# The search for a given longitudinal speed of sound among crystals that contain niobium

Among 9 crystals that contain niobium, one with a longitudinal speed of sound of 6.5 km/s within 0.1 km/s is sought. Candidates are calculated one after the other with MACE-MPA-0 using MACE. The table below gives the mean atomic mass of the candidates, known before the search begins.

| candidate | mean atomic mass (u) |
|---|---|
| Nb2WCN2 (P-6m2) | 68.28 |
| Nb3Pt4WSi4 (Pm) | 112.93 |
| NbRuMo (P3m1) | 96.64 |
| Nb4Al3C6 (P6_3/mmc) | 40.36 |
| ZrTaNb4N6 (P3m1) | 60.65 |
| YNbSi2O8 (I-4m2) | 30.50 |
| NbMo (P4/nmm) | 94.43 |
| NbC (rock salt) | 52.46 |
| TiNbV2Si8 (Pmm2) | 38.94 |

For crystals that contain niobium, previous results suggest that the mean atomic mass and the longitudinal speed of sound tend to move in opposite directions: those with a higher mean atomic mass mostly have a lower longitudinal speed of sound. This serves as a guide in the present search.

Starting with NbMo, the calculated longitudinal speed of sound is 6.0 km/s.

To raise the result, a candidate with a lower mean atomic mass is selected, namely Nb2WCN2 (68.28 u). It yields 6.5 km/s.

The result matches the target of 6.5 km/s within the tolerance, so this crystal is identified as the one sought.